# The bulk modulus across crystals that contain nickel and how to locate a target value

Among 12 crystals that contain nickel, we look for a bulk modulus of 86 GPa, within 4 GPa. The bulk modulus of each candidate is calculated in turn, with PBE in Quantum ESPRESSO. Before starting, it helps to look at what is already known. The volume per atom of each candidate has been calculated before and is given below.

| candidate | structure | volume per atom (Å³) |
|---|---|---|
| TiNiF6 | Fm-3m | 14.7 |
| BeAlNi2 | Heusler | 10.7 |
| Al2NiRu | Heusler | 12.8 |
| FeNi3 | Cu3Au type | 11.1 |
| HfNiF6 | Fm-3m | 16.3 |
| VNiSi | half-Heusler | 13.7 |
| Ni3Pt | Cu3Au type | 12.2 |
| NiPd3 | Cu3Au type | 14.4 |
| YNiBi | half-Heusler | 22.8 |
| Ni3PbC | Pm-3m | 12.4 |
| Al2NiRu | P4/mmm | 12.9 |
| MgNi3C | Pm-3m | 11.1 |

We can use what is known about crystals that contain nickel. In earlier results, those with a larger volume per atom mostly had a lower bulk modulus, and we choose the next candidate accordingly.

We start with MgNi3C. Its bulk modulus is 179 GPa.

That is too high, so we turn to a crystal with a larger volume per atom: HfNiF6, with 16.3 Å³. It gives 89 GPa.

This crystal meets the target of 86 GPa within the tolerance, so it is the one we were looking for. The search took two runs.